**BeTe (zinc blende): setting the band gap by changing the volume per atom**

This search looks for the volume per atom at which the band gap of BeTe (zinc blende) comes to 2.17 eV, within 0.01 eV. Each run uses revPBE in the unnamed code. Only the values 21.254, 22.28, 23.249 and 23.672 Å³ can be sampled in the calculations.

The first run, at 23.672 Å³, gives 2.20 eV.

Run one used the outermost setting, and the value came out too high. The remaining settings are all on one side. The search moved to 22.28 Å³. This run gave 2.05 eV.

The last two runs, joined by a straight line, point to about 23.39 Å³. At 23.249 Å³, the nearest available setting, the result is 2.15 eV.

No setting meets the target. The settings 23.249 Å³ and 23.672 Å³ are neighbours, and the target of 2.17 eV lies between their results. Neither result is within the tolerance. The closest is 23.249 Å³, with 2.15 eV. A straight line between the two results reaches the target at about 23.42 Å³.